A search among magnesium vacancies for a given defect formation energy

The search looks among 10 magnesium vacancies for one with a defect formation energy of 7.8 eV ± 0.4 eV. Candidates are calculated one by one with SevenNet-0 in SevenNet 0.13.0. The table below lists the outward shift of the neighbours of every candidate, taken from earlier calculations.

| candidate | crystal structure | defect | mean outward shift of neighbours (Å) |
|---|---|---|---|
| MgF2 | rutile | Mg vacancy, +1.5% biaxial strain in the (001) plane, cell of 23 atoms | 0.18 |
| Mg3CdF8 | P2/m | Mg vacancy (site 2 of 2), cell of 23 atoms | 0.21 |
| Mg4Te3Se | P3m1 | Mg vacancy (site 3 of 4), −1% biaxial strain in the (0001) plane, cell of 31 atoms | -0.03 |
| MgZnO2 | Cm | Mg vacancy, −2% biaxial strain in the (10-10) plane, cell of 31 atoms | 0.29 |
| Mg2NCl | R-3m | Mg vacancy, cell of 27 atoms | 0.20 |
| MgCdF4 | Cmmm | Mg vacancy, +1.5% biaxial strain in the (010) plane, cell of 23 atoms | 0.26 |
| Mg5ZnS6 | Cmmm | Mg vacancy (site 2 of 3), cell of 23 atoms | 0.05 |
| MgTe | wurtzite | Mg vacancy, cell of 35 atoms | -0.20 |
| CaMgHf2P4 | P4/mmm | Mg vacancy, cell of 31 atoms | -0.01 |
| MgMnTe2 | P3m1 | Mg vacancy (site 1 of 3), cell of 35 atoms | -0.17 |

Within magnesium vacancies, earlier results link a larger outward shift of the neighbours to a higher defect formation energy in most cases. Candidates are chosen with this in mind. We start with the Mg vacancy in MgMnTe2: 2.1 eV. That is too low, so a crystal with a larger outward shift of the neighbours comes next: the Mg vacancy in Mg5ZnS6, with an outward shift of the neighbours of 0.05 Å. It gives 4.6 eV. To bring the value up, the Mg vacancy in MgF2 is chosen for its larger outward shift of the neighbours of 0.18 Å. It yields 1.7 eV. Against expectation, the Mg vacancy in MgF2 moves the result away from the target. The outward shift of the neighbours is therefore not the only factor, and further candidates follow. To bring the value up, the Mg vacancy in MgZnO2 is chosen for its larger outward shift of the neighbours of 0.29 Å. It yields 7.8 eV. The search therefore ends: this is the crystal sought.